**Finding the number of layers that gives LiHO (P4/nmm) the wanted ionisation energy**

The question here is what number of layers brings the ionisation energy of LiHO (P4/nmm) to 5.22 eV, to within 0.01 eV. Calculations with r2SCAN+D3(BJ) in the unnamed code answer it. The runs are limited to the following settings: 1, 2, 3 and 4 layers.

The first calculation, at 1 layer, gives 5.44 eV.

First run: an extreme setting, and the value is too high. There is nothing further out in that direction, so the search moves the other way. 2 layers gives 5.31 eV.

The value is closer but not there yet, so 3 layers is next. It gives 5.25 eV.

That moved toward the target but fell short. The next run, at 4 layers, gives 5.22 eV.

This one is inside the tolerance, and the search ends with four runs.